The search looks among 9 crystals of two elements for one with an effective hole mass of 0.95 mₑ, within 0.03 mₑ. Each candidate is calculated in turn with rVV10 in Quantum ESPRESSO. The minimum direct gap of every candidate is known from earlier calculations. It is listed in the following table.

```
candidate,structure,minimum direct gap (eV)
BN,Fmm2,4.53
BN,R3m,4.70
AlAs,zinc blende,1.54
SiSe2,CdI2 type,1.02
BeCl2,Ibam,6.36
Sn2S3,Pnma,0.55
MoS2,P6_3/mmc,1.55
WS2,P6_3/mmc,1.69
AlAs,wurtzite,1.53
```

Among crystals of two elements, a larger minimum direct gap mostly goes with a larger effective hole mass, according to earlier results. The search made use of this.

The first calculation, for SiSe2, gives 0.37 mₑ. The result is too low. The next crystal, MoS2, has a larger minimum direct gap of 1.55 eV. It yields 0.75 mₑ. The last two results define a straight line. It reaches the target near a minimum direct gap of 1.83 eV. WS2, with 1.69 eV, is closest. It yields 0.67 mₑ. The value for WS2 moved away from the target, against expectation. The minimum direct gap is therefore not the whole story. The search goes on. Since we are below the target, we look for a larger minimum direct gap. For BN (Fmm2) it is 4.53 eV, and the result is 0.95 mₑ. This crystal is therefore the one sought.